**Finding a crystal with a set Debye temperature among crystals of space group Amm2**

Among 13 crystals of space group Amm2, we look for one with a Debye temperature of 681 K, to within 30 K. Calculations use PET-OMAD-S in UPET 0.3.1, one candidate per run. The candidates and their mean nearest-neighbour distance, as found in earlier calculations, are these:

```
candidate    mean nearest-neighbour distance (Å)
ZrTi2VN2                                   2.047
Y2GaSn2Bi                                  3.009
Ta3Nb2N5                                   2.206
Al2In2SbP3                                 2.462
Sc6Al3GaN10                                2.121
Sc6AlGa3N10                                2.145
K4Ag2AsP                                   2.898
HfTaNb4N6                                  2.184
Sc3Ta3Ga2N2                                2.277
Li2Nb3TeS6                                 2.472
LaHfPt2                                    2.833
AlIn3Sb3As                                 2.687
HfTi3CN                                    2.107
```

Earlier results for crystals of space group Amm2 show that those with a larger mean nearest-neighbour distance mostly have a lower Debye temperature. We use this to guide the choice.

Candidate one: Al2In2SbP3. Result: 304 K. That's too low, so next is a crystal with a smaller mean nearest-neighbour distance: ZrTi2VN2, at 2.047 Å. It gives 666 K. The result is close enough to 681 K, so we have found the crystal we were after.